A crystal of specified mean nearest-neighbour distance from crystals that contain carbon

Which of 14 crystals that contain carbon has a mean nearest-neighbour distance of 2.305 Å, within 0.020 Å? The mean nearest-neighbour distance is calculated with GFN1-xTB in tblite 0.8.0, one candidate at a time. Already known for all candidates is the mean atomic mass:

```
candidate    structure  mean atomic mass (u)
Ti7C3N4           I4mm                    31
TaSi4Ge2C3        P3m1                    47
Ge5Sn2C           P3m1                    77
Ti3CN2          I4/mmm                    31
Ge2C              P3m1                    52
NbSi4Ge2C3        P3m1                    39
GeC7             P-6m2                    20
Zr2TaSi9C12       P31m                    32
Si5SnC4             Cm                    31
V3CN2             C2/m                    32
Ge7C             P-43m                    65
Si5GeSnC3           Cm                    37
Si6Ge3Sn2C5       P3m1                    43
Si5Ge5SnC           Pm                    53
```

For crystals that contain carbon, earlier results link a higher mean atomic mass mostly to a larger mean nearest-neighbour distance. The search uses this to choose candidates.

For TaSi4Ge2C3, the first candidate, the mean nearest-neighbour distance is 2.072 Å. To bring the value up, Ge7C with a higher mean atomic mass (65 u) is calculated next: 2.307 Å. With the result inside the tolerance of the target, this crystal is the one sought. The search took two runs.